At what biaxial strain in the (100) plane does the density of VZn2Al (P4/mmm) come to 6.134 g/cm³, within 0.010 g/cm³? Calculations with PBE in GPAW 26.7.0 answer this. The runs are restricted to -3, -2, -1 and 0 %.

Run one, at -2 %, gives 6.300 g/cm³.
The value so far is too high. Since stretching a crystal usually lowers its density, the next run uses 0 %, which gives 6.132 g/cm³.
The result matches the target of 6.134 g/cm³ within the tolerance, so the search ends after two runs.